For WS2 (R3m), the strain along [1-100] under uniaxial stress is to be found at which the density comes to 7.543 g/cm³ ± 0.008 g/cm³. Each setting is calculated with r2SCAN+D3(BJ) in VASP 6.6.1. Calculations are available only at the following settings: -1.2, 0, +1.2 and +2.4 %.

Run 1 is made at 0 %. It gives 7.645 g/cm³. The value so far is too high. Since stretching a crystal usually lowers its density, the next run moves to +2.4 %, which gives 7.541 g/cm³. That is within the tolerance, and no further run is needed. An exact value of 7.543 g/cm³ would, by interpolation, lie at about +2.35 %.